The strain along [0001] under uniaxial stress that gives Ti7Nb2 (P-6m2) a chosen uniaxial stress

This entry records a search for the strain along [0001] under uniaxial stress at which Ti7Nb2 (P-6m2) attains a uniaxial stress of 2.684 GPa to within 0.400 GPa, using PET-OMat-S in UPET. Calculations for this entry are available only at -1.6, -0.8, +0.8 and +1.6 %.

The first run, at +0.8 %, gives 1.802 GPa. Given that more stretching needs more tensile stress, a result that is too low calls for a move toward +1.6 %. The run there gives 3.615 GPa. The search ends without a setting inside the tolerance. The target of 2.684 GPa lies between the results for +0.8 % and +1.6 %, which are neighbours among the available settings, but both miss it. The closest is +0.8 %, with 1.802 GPa. Interpolating linearly between them places the target at roughly +1.19 %.